At which biaxial strain in its plane does InClO (single layer) have an ionisation energy of 7.620 eV? A deviation of up to 0.009 eV is accepted. The search uses PBE+D3(BJ) calculations run in GPAW. Structures were not relaxed in this step. They had been relaxed beforehand with PBE. The set of accessible settings is limited to -1.2, 0, +1.2 and +2.4 %.

The first run is made at +2.4 %. It gives 7.812 eV. Step one took the extreme setting. The value came out too high. This leaves settings on a single side. 0 % is chosen next. The result is 7.689 eV.

By a straight line through the last two points, the target lies near -1.3 %. -1.2 % is the nearest setting available. It yields 7.625 eV. This value is within the tolerance around the target of 7.620 eV. The search is complete after three runs.

All runs from this protocol are collected in the following table. They appear in the order of execution.

| strain (%) | ionisation energy (eV) |
|---|---|
| 2.4 | 7.812 |
| 0 | 7.689 |
| -1.2 | 7.625 |